Which of 9 crystals that contain sulfur has a band gap of 2.58 eV, within 0.20 eV? We calculated the band gap with HSE06@PBE in GPAW 26.7.0, one candidate at a time. We took the structures from earlier relaxations with PBEsol.

The table gives the mean atomic mass, known beforehand for all candidates.

| candidate | mean atomic mass (u) |
|---|---|
| K2S (antifluorite) | 36.8 |
| SrSO3 (P2_1/m) | 33.5 |
| SrCaS2 (P4/mmm) | 48.0 |
| Zn6SeS5 (P-4m2) | 52.6 |
| ZnSO4 (I-4) | 26.9 |
| Na2In2Se3S (Cm) | 68.1 |
| ZnIn2S4 (I-4) | 60.5 |
| MgPb2S3 (Pmn2_1) | 89.1 |
| MgZn5Te3S3 (P3m1) | 69.2 |

Earlier results for crystals that contain sulfur show that those with a higher mean atomic mass mostly have a smaller band gap. We used this to guide the choice.

For SrSO3, the first candidate, the band gap is 5.89 eV. To lower the result, we chose MgZn5Te3S3, whose mean atomic mass is higher (69.2 u). This gives 1.30 eV. A linear estimate places the target near a mean atomic mass of 59.2 u. The closest remaining candidate is ZnIn2S4, with 60.5 u, which gives 2.57 eV. This is the crystal that was sought.